We screen 14 crystals of space group Pmn2_1 for a minimum direct gap of 2.602 eV, within 0.100 eV, calculating one candidate after another with HSE06@PBE in GPAW. All structures had been relaxed with PBE+D3(BJ) before these calculations.

Each candidate's mean atomic mass is already available, as listed below.

| candidate | mean atomic mass (u) |
|---|---|
| In4Se3S | 91.0 |
| Sb4Se5S | 91.4 |
| Sb4Se3S3 | 82.0 |
| BiSbSe2I2 | 123.7 |
| WMoSe3S | 91.5 |
| HgSO4 | 49.4 |
| GaInSe2 | 85.6 |
| WMoTeS3 | 83.9 |
| AlHO2 | 15.0 |
| CdS5 | 45.5 |
| MgAu2SiS4 | 71.8 |
| NbAsO4 | 38.6 |
| Sb4Te3Se3 | 110.7 |
| W2TeSe3 | 122.0 |

For crystals of space group Pmn2_1, earlier results show that a higher mean atomic mass mostly goes with a smaller minimum direct gap, and the choice of candidates follows this.

We start with Sb4Te3Se3, which gives 0.740 eV. To raise the result, Sb4Se3S3 is chosen for its lower mean atomic mass of 82.0 u. It gives 1.375 eV. By a straight line through the two latest results, the target lies near a mean atomic mass of 26.5 u. AlHO2, at 15.0 u, is nearest and gives 7.818 eV. A straight line through the last two results puts the target at a mean atomic mass of about 69.2 u. Of those left, MgAu2SiS4 comes nearest (71.8 u) and gives 2.661 eV. This is within tolerance of the target, 2.602 eV, so this crystal is the one sought. The search took four runs.